Using PET-MAD-S 1.6 in UPET, I calculate the lattice thermal conductivity at 300 K of one candidate at a time until one of 12 crystals that contain zinc reaches 21.9 W/(m K), within 0.7 W/(m K). The following list shows the mean atomic mass of all candidates, which is available before the search begins.

```
candidate       structure  mean atomic mass (u)
MgZn3Se4            I-42m                    67
ZnCdSeS               R3m                    72
Ca2ZnN2            I4/mmm                    35
MgZnS2              P-4m2                    38
Mg3ZnS4             P-43m                    33
ZnCdO2              P-4m2                    52
LiZnSb       half-Heusler                    65
ZnCdTe2            Pmn2_1                   108
MgZnO2              P-6m2                    30
Zn4TeS3             P-43m                    61
MgZnSe2              P3m1                    62
Zn3Hg3Se2S4          P3m1                    90
```

I choose the next candidate using a trend from earlier results: in crystals that contain zinc, a higher mean atomic mass mostly comes with a lower lattice thermal conductivity at 300 K.

First I calculate ZnCdO2, which gives 20.5 W/(m K).

To bring the value up, I go to a crystal with a lower mean atomic mass: MgZnS2 (38 u). It gives 21.8 W/(m K).

That matches the target of 21.9 W/(m K), and I stop after two runs.